# The bulk modulus across crystals that contain germanium: finding a match to a target

Here the search runs over 8 crystals that contain germanium, seeking a bulk modulus of 282.1 GPa within 4.0 GPa. We compute one candidate at a time, with r2SCAN in the unnamed plane-wave code.

The volume per atom of each candidate is known from earlier calculations and is listed below.

```
candidate,structure,volume per atom (Å³)
Si6GeSn,Cm,21.98
GeO2,Pa-3,8.62
V6GeSn,Pm-3,14.16
SiGeN2O,P2_1,12.81
Nb4GeC3,P-43m,16.29
TaWSi2Ge2,P4mm,14.73
RuGe,P2_13,14.30
Ca6SiGeN2,Fm-3m,21.94
```

For crystals that contain germanium, previous results suggest that the bulk modulus is mostly lower where the volume per atom is larger. The choice is guided by this.

1. Our first choice is RuGe. Its bulk modulus is 186.5 GPa.
2. Since this falls short, we choose a candidate with a smaller volume per atom, namely GeO2 (8.62 Å³). Its result is 281.1 GPa.

That matches 282.1 GPa within the tolerance, so this crystal is the one sought, found after two runs.